Our question is this: which biaxial strain in the (001) plane brings the density of La2MgNi2 (P4/mbm) to 6.330 g/cm³, to within 0.008 g/cm³? To find out, we run calculations with PBEsol in VASP 6.6.1. Only the settings -1, 0, +1 and +2 % can be used for the runs, so we have to pick from this list.

For a start, we try +1 %, which gives 6.377 g/cm³.

The value so far is too high. Since stretching a crystal usually lowers its density, the next run uses +2 %, and it gives 6.326 g/cm³.

We have hit the target of 6.330 g/cm³ closely enough, so no more runs are needed. In total the search took two runs.

Interpolating between the runs, the value would be exactly 6.330 g/cm³ at about +1.92 %.